To find a defect formation energy of 2.544 eV within 0.400 eV among 13 germanium vacancies, we calculated the candidates one at a time with SevenNet-l3i5 in SevenNet 0.13.0. The outward shift of the neighbours of every candidate is already known from earlier calculations:

```
candidate   crystal structure                                                      defect  mean outward shift of neighbours (Å)
Li4GeO4                  Cmcm                                Ge vacancy, cell of 35 atoms                                  0.25
W2MoSi4Ge2               Fmm2                                Ge vacancy, cell of 26 atoms                                 −0.04
HfTiSiGe                   Pm  Ge vacancy (next to 3 Hf, 2 Si and 4 Ti), cell of 31 atoms                                 −0.04
GeSnSeS                   R3m                                Ge vacancy, cell of 27 atoms                                  0.11
GeSnO4                   Cmmm                                Ge vacancy, cell of 23 atoms                                  0.16
Ge15Sn                   P3m1                 Ge vacancy (site 4 of 15), cell of 47 atoms                                 −0.40
LiGe2N3                Cmc2_1                                Ge vacancy, cell of 35 atoms                                  0.13
Si7Ge5                     Cm                  Ge vacancy (site 2 of 5), cell of 35 atoms                                 −0.34
Si3Ge7                    R3m                  Ge vacancy (site 6 of 7), cell of 29 atoms                                 −0.35
Pt6SiGe2                P-62m                                Ge vacancy, cell of 26 atoms                                  0.00
SiGe2Pb                Pmn2_1        Ge vacancy (next to 1 Pb and 3 Si), cell of 31 atoms                                 −0.41
Ge2SiN4                    Cc                  Ge vacancy (site 1 of 2), cell of 27 atoms                                  0.01
Si3Ge                    P3m1                  Ge vacancy (site 1 of 3), cell of 47 atoms                                 −0.30
```

In earlier results for germanium vacancies, the ones with a larger outward shift of the neighbours have mostly had a higher defect formation energy too. We use this to pick the next candidate. The first candidate is the Ge vacancy in Si3Ge7, with a defect formation energy of 2.008 eV. That is too low, so next comes a crystal with a larger outward shift of the neighbours: the Ge vacancy in Si7Ge5, at −0.34 Å. It gives 2.559 eV. This crystal is the one we were after, and the search ends.